### Matching a prescribed density within a set of crystals of space group P4/mmm

To find which of 10 crystals of space group P4/mmm reaches a density of 8.780 g/cm³ within 0.300 g/cm³, the candidates are calculated one by one with PET-MAD-S 1.6 in UPET 0.3.1. The following table gives the known mean atomic mass of every candidate.

| candidate | mean atomic mass (u) |
|---|---|
| TaRuCN | 77.0 |
| Mg4SiGe | 33.0 |
| HfTiC2 | 62.6 |
| Pb2SeS | 131.4 |
| CdZnS2 | 60.5 |
| HfNbCN | 74.4 |
| TiMo3 | 83.9 |
| ZnSnSeS | 73.8 |
| AlIn | 70.9 |
| CsKCl2 | 60.7 |

Within crystals of space group P4/mmm, earlier results show that the density is mostly higher where the mean atomic mass is higher. This tendency guides the selection.

First, CsKCl2 is calculated, giving a density of 2.659 g/cm³. Too low a result points to a higher mean atomic mass, and TiMo3, at 83.9 u, is calculated next, yielding 8.811 g/cm³. The tolerance is satisfied, which identifies this crystal as the one the search was looking for.